This search looks for the biaxial strain in the (0001) plane that brings the minimum direct gap of GaBS2 (P-6m2) to 2.475 eV within 0.030 eV. All runs use rev-vdW-DF2 in Quantum ESPRESSO. Only the settings -2.4, -1.2, 0, +1.2 and +2.4 % were available for the runs.

The search begins at 0 %, with a result of 2.394 eV. The result lies below the target. To find out which way to move, the next run is made at -1.2 %, which gives 2.526 eV. No available setting reaches the target of 2.475 eV within the tolerance. It lies between the results for the neighbouring settings -1.2 % and 0 %, but neither comes close enough. The closest is -1.2 %, with 2.526 eV, and a straight line between the two results reaches 2.475 eV at about -0.7 %.